Finding the pressure that gives SrCaO2 (R-3m) a target mean nearest-neighbour distance

Which pressure brings the mean nearest-neighbour distance of SrCaO2 (R-3m) to 2.4697 Å, give or take 0.0020 Å? The answer comes from PBE calculations in SIESTA. Results are available for 0, 2, 4 and 6 GPa, and nowhere in between.

First, at 4 GPa: 2.4543 Å. So far the result is too low, and pressure usually brings the atoms closer together. This points to 0 GPa as the next setting. It gives 2.4862 Å. A linear estimate from the previous two runs gives about 2.1 GPa. Next comes 2 GPa, the nearest available setting, with 2.4695 Å. That result is close enough to 2.4697 Å, and the search stops after three runs.